The task is to find the biaxial strain in the (110) plane at which CdS (zinc blende) has a mean nearest-neighbour distance of 2.515 Å, to within 0.001 Å. Calculations with PET-OMAD-S, run in UPET 0.3.1, are used for this. The setting can take only the values -1.5, -1, -0.5 and 0 %, and each run uses one of these.

We begin at −1.5 %, which yields 2.511 Å. So far the value is too low. It is known that stretching a crystal usually moves its atoms apart. The search therefore moves to −0.5 %, with the result 2.519 Å. The last two results, joined by a straight line, meet the target at about −1.00 %. At −1 %, the available setting closest to this, the result is 2.515 Å. The result lies within the tolerance of the target value, and the search stops after three runs.

The table below lists all runs described above, in the order in which they were made.

```
strain (%)  mean nearest-neighbour distance (Å)
−1.5                                      2.511
−0.5                                      2.519
−1                                        2.515
```